**Search over thickness of a film with (110) faces for a chosen surface energy of CoSi2 (fluorite)**

A surface energy of 1.991 J/m², within 0.006 J/m², is targeted for CoSi2 (fluorite) by varying the thickness of a film with (110) faces. All runs were made in CP2K with LDA. Apart from 3.8, 5.6, 7.5 and 9.4 Å, no settings are accessible to the runs.

At 5.6 Å, a value of 2.072 J/m² is obtained. As the result is too high and the direction is not yet clear from one point, 7.5 Å was tried as well. This gives 2.106 J/m².

The direction was wrong. At 3.8 Å, on the other side, 1.994 J/m² is obtained. That lies within the tolerance, and no further runs were needed.